**Choice of share of Si replaced by In for a target lattice parameter a in NiSi (P2_13)**

For NiSi (P2_13) I look for the share of Si replaced by In that brings the lattice parameter a to 4.502 Å within 0.008 Å. The runs are PET-OMAD-S calculations done in UPET 0.3.1. Only the settings 0, 6.25, 12.5 and 25 % are open to calculation.

Beginning with 0 %, I get 4.470 Å. I began at an extreme setting, and the value came out too low. That leaves the settings on a single side, and of these I take 12.5 % next. The result is 4.545 Å. Drawing a straight line through the two latest results, I expect the target at roughly 5.3 %. The nearest setting I can use is 6.25 %. It gives 4.507 Å. With this value inside the tolerance, the search is complete after three runs.